Minimum direct gap screening of crystals that contain hafnium against a target value

This section searches 8 crystals that contain hafnium for one with a minimum direct gap of 0.470 eV within 0.100 eV. Each candidate's minimum direct gap is calculated in turn with revPBE, using VASP. Structural relaxation was carried out separately, with PBE, before the present calculations were run. The candidates, with their previously known mean atomic masses, are these:

<table>
<tr><th>candidate</th><th>structure</th><th>mean atomic mass (u)</th></tr>
<tr><td>Zr3HfSe8</td><td>Pmm2</td><td>90.3</td></tr>
<tr><td>HfTiO4</td><td>Pmn2_1</td><td>48.4</td></tr>
<tr><td>HfAlN2F</td><td>P-6m2</td><td>50.5</td></tr>
<tr><td>LaHf2CuO6</td><td>P4/mmm</td><td>65.5</td></tr>
<tr><td>Ba2HfTiO6</td><td>P4/mmm</td><td>59.7</td></tr>
<tr><td>ZrHfO4</td><td>Pc</td><td>55.6</td></tr>
<tr><td>Zr3HfS8</td><td>Pmm2</td><td>59.1</td></tr>
<tr><td>Zr3HfO8</td><td>Pmm2</td><td>48.3</td></tr>
</table>

Previous results show a tendency, within crystals that contain hafnium, for a higher mean atomic mass to go with a smaller minimum direct gap. This informs the order in which candidates are examined. The search starts with Zr3HfS8, which gives 0.992 eV. With the value above the target, a candidate with a higher mean atomic mass is needed, and LaHf2CuO6 (65.5 u) gives 1.155 eV. With LaHf2CuO6 the value drifted away from the target instead of approaching it. This indicates that the mean atomic mass is not the whole story, and the search continues. With the value above the target, a candidate with a higher mean atomic mass is needed, and Zr3HfSe8 (90.3 u) gives 0.522 eV. This is the crystal that was sought, and the search ends here.